## Finding the thickness of a film with (11-20) faces that sets the mean nearest-neighbour distance of NiRu (R-3m)

This search looks for the thickness of a film with (11-20) faces at which NiRu (R-3m) has a mean nearest-neighbour distance of 2.4593 Å, within 0.0020 Å. Each run uses PBEsol in VASP. Runs are available only at 5.2, 6.5, 7.8 and 9.1 Å.

The first setting is 9.1 Å. It gives 2.4759 Å. The starting setting was the most extreme one available. Its value exceeded the target. Settings on the far side do not exist, so the search moved the other way. With 6.5 Å, the value is 2.4543 Å. The runs at 6.5 Å and 9.1 Å lie on either side of the target. The next setting, 7.8 Å, lies between them. The result is 2.4603 Å. The target of 2.4593 Å is reached within the tolerance. The search ends here after three runs.